Which biaxial strain in the (001) plane gives NbAlPb2O6 (Pmm2) the band gap we want?

For NbAlPb2O6 (Pmm2), which biaxial strain in the (001) plane gives a band gap of 1.04 eV, within 0.01 eV? I find out by running LDA calculations in VASP 6.6.1. Runs are available at -1.5, -0.75, 0, +0.75 and +1.5 % and at no other setting.

My first run, at -1.5 %, gives 1.62 eV.

Because the first setting was already the last one available in its direction, a value that is too high leaves me with one side to search. I pick 0 % and obtain 1.23 eV.

The linear estimate from the last two runs is about +0.73 %. I use +0.75 %, the nearest available setting, which gives 1.07 eV.

Still not far enough, although the direction is right. The run at +1.5 % gives 1.02 eV.

Neither +0.75 % nor +1.5 % gives a result within the tolerance, although they are neighbours and 1.04 eV lies between their results. There is no setting in between to try. The closest is +1.5 %, at 1.02 eV, and a straight line between the two results suggests about +1.20 %.